### Ba2ZrSnO6 (P4/mmm): determination of the strain along [110] under uniaxial stress that yields a target mean nearest-neighbour distance

It is to be determined at which strain along [110] under uniaxial stress the mean nearest-neighbour distance of Ba2ZrSnO6 (P4/mmm) reaches 2.2416 Å, within 0.0002 Å. This is answered by calculations with rigid-ion Morse in LAMMPS. Calculations can be performed only at -2, -1, 0, +1 and +2 %.

Starting at -1 %, the first result is 2.2330 Å. The value obtained so far is too low. Since stretching a crystal usually moves its atoms apart, the next run is made with 0 %, which gives 2.2403 Å. The value moved toward the target without reaching it. The setting is therefore advanced further, to +2 %, where 2.2422 Å is obtained. The last two runs are joined by a straight line, which meets the target at roughly +1.4 %. A run at +1 %, the nearest available setting, yields 2.2417 Å. The target is thereby met within the tolerance, so no further runs are made.